We look for a crystal with a volume per atom of 13.22 Å³, within 0.40 Å³, among 15 crystals of space group I4_1/amd. Candidates are calculated one at a time with MACE-MPA-0, using MACE.

Below is a table of the candidates and their known mean atomic mass.

| candidate | mean atomic mass (u) |
|---|---|
| NaGdO2 | 53 |
| In | 115 |
| TiCO4 | 21 |
| Sc2N | 35 |
| ScSbO4 | 38 |
| ScGaN2 | 36 |
| LiGaO2 | 27 |
| TiAg | 78 |
| SrLi4N2 | 20 |
| NaBiO2 | 66 |
| CoPdSi4 | 46 |
| SrO2 | 40 |
| DyVO4 | 46 |
| Ti2N | 37 |
| NaNdO2 | 50 |

The selection is guided by a trend seen in earlier results for crystals of space group I4_1/amd: a higher mean atomic mass mostly comes with a larger volume per atom. A first calculation for LiGaO2 gives a volume per atom of 8.98 Å³. This is too low, so the next candidate has a higher mean atomic mass: NaNdO2, whose mean atomic mass is 50 u. It gives 15.87 Å³. A linear estimate puts the target at a mean atomic mass of about 41 u. Of the remaining crystals, SrO2 comes closest with 40 u, and its calculation gives 19.98 Å³. The result for SrO2 moved away from the target, against the rule of thumb, so the mean atomic mass does not settle the matter on its own. The search continues. Since the value is too high, the next choice is ScGaN2, with a lower mean atomic mass of 36 u. The result is 10.66 Å³. The result is below the target. We therefore move to a crystal with a higher mean atomic mass, namely ScSbO4 (38 u), which gives 13.41 Å³. With this result, the search for a crystal near 13.22 Å³ is complete.